The aim is to find the thickness of a hydrogen-capped film with (110) faces at which SiGe (zinc blende) attains a band gap of 2.8 eV (tolerance 0.1 eV). Calculations with HSE06@PBE in GPAW are used to answer this. All calculations start from geometries previously relaxed with PBE. Only the settings 4, 6, 7.9 and 9.9 Å are accessible to the calculations.

Starting at 9.9 Å, the value obtained is 1.7 eV. An extreme setting was used for the first run, and the resulting value fell short of the target. The remaining settings all lie on one side of it. Of these, 7.9 Å came next and gave 1.9 eV. The direction was correct, though the step was too small. At 6 Å, further on, the value is 2.2 eV. The last step went in the right direction but not far enough, so 4 Å is tried next. It gives 2.8 eV. The target is thereby reached within the tolerance, which ends the search after a total of four runs.